This part of the data set looks for a crystal among 11 films with (110) faces whose surface energy is 0.637 J/m², to within 0.060 J/m². Candidates are calculated one after the other with PET-MAD-S 1.6+D3(BJ) in UPET 0.3.1. Earlier calculations give the mean nearest-neighbour distance of each candidate, and these values are listed in the following table.

| candidate | crystal structure | film | mean nearest-neighbour distance (Å) |
|---|---|---|---|
| NbAs(110) | I4_1md | 7.3 Å | 2.546 |
| KCl(110) | rock salt | 9.0 Å | 3.045 |
| LaSO(110) | Cmce | 8.1 Å | 2.195 |
| Ba2CaMoO6(110) | Fm-3m | 9.0 Å | 2.112 |
| CsKF2(110) | P4/mmm | 11.4 Å | 2.725 |
| KF(110) | rock salt | 11.3 Å | 2.587 |
| NbNO(110) | I4_1md | 7.0 Å | 1.879 |
| BaSrCl2F2(110) | Imma | 4.3 Å | 2.589 |
| LiI(110) | rock salt | 4.2 Å | 2.705 |
| NbO2(110) | I4_1/a | 6.9 Å | 1.926 |
| Ba2S3(110) | I4_1md | 8.6 Å | 2.657 |

Earlier results for films with (110) faces show that those with a larger mean nearest-neighbour distance mostly have a lower surface energy, and this guided the choice of candidates. The search begins with LiI(110), and the calculation gives 0.258 J/m². To bring the value up, the search turns to NbAs(110), which has a smaller mean nearest-neighbour distance of 2.546 Å. Its result is 2.392 J/m². A straight line through the last two results puts the target at a mean nearest-neighbour distance of about 2.677 Å. Of the candidates left, Ba2S3(110) comes closest, with 2.657 Å, and gives 0.597 J/m². This crystal is the one that was looked for, and the search stopped here.